Using GFN1-xTB in tblite 0.8.0, we look for the biaxial strain in the (010) plane that brings the density of IrRu3O8 (Cmmm) to 7.811 g/cm³, allowing a tolerance of 0.020 g/cm³. It should be kept in mind that the calculations were restricted to -2, -1, 0, +1 and +2 %.

Starting at 0 %, the result is 7.999 g/cm³. The current value is too high, and the physics offers a clear guide here: stretching a crystal usually lowers its density. Following this, the search turns to +1 %, where the value is 7.902 g/cm³.

The last two runs, joined by a straight line, point to roughly +1.9 %. At +2 %, the closest setting available, the value is 7.801 g/cm³. With the result now inside the tolerance, the search ends. It required three runs in all.